Our goal is a maximum zone-centre phonon frequency without LO shift of 299.3 cm⁻¹ for GaAs (zinc blende), within 0.6 cm⁻¹, and the setting we can change is the biaxial strain in the (110) plane. We find it by running bond-order calculations in LAMMPS 22 Jul 2025. Before we look for an answer, keep in mind that calculations can only be run at a fixed set of settings, namely -1.5, -0.75, 0, +0.75 and +1.5 %.

The search starts at 0 %, where the result is 305.4 cm⁻¹. The result is higher than we want, but one run cannot tell us the direction to take. We therefore make a second run at −0.75 %, which gives 309.0 cm⁻¹. A straight line through the last two runs reaches the target at about +1.27 %. The nearest setting available is +1.5 %, and it gives 299.6 cm⁻¹. This is close enough to the target of 299.3 cm⁻¹, so the search ends after three runs.

The table below lists every run described above, in the order in which it was made.

\begin{tabular}{lr}
\hline
strain (\%) & max. phonon at Γ, no LO shift (cm⁻¹) \\
\hline
0 & 305.4 \\
-0.75 & 309.0 \\
1.5 & 299.6 \\
\hline
\end{tabular}